This memo tracks a search on La2NiSnO6 (P4/mmm). The pressure is varied until the lattice parameter a is 3.9673 Å within 0.0020 Å. All runs use MACE-MPA-0 in MACE 0.3.16. Runs are possible at 0, 1.5, 3, 4.5 and 6 GPa only.

First run, at 6 GPa: 3.9544 Å. Current result: too low. From physics, pressure usually shortens the lattice parameters. So the search moves to 4.5 GPa. Result: 3.9633 Å.

Still short of the target. We continue in the same direction to 3 GPa and get 3.9727 Å. No available setting hits the target. 3.9673 Å lies between the results of the adjacent settings 3 GPa and 4.5 GPa, and both are outside the tolerance. The nearer one is 4.5 GPa, at 3.9633 Å. A linear estimate places the target at about 3.9 GPa.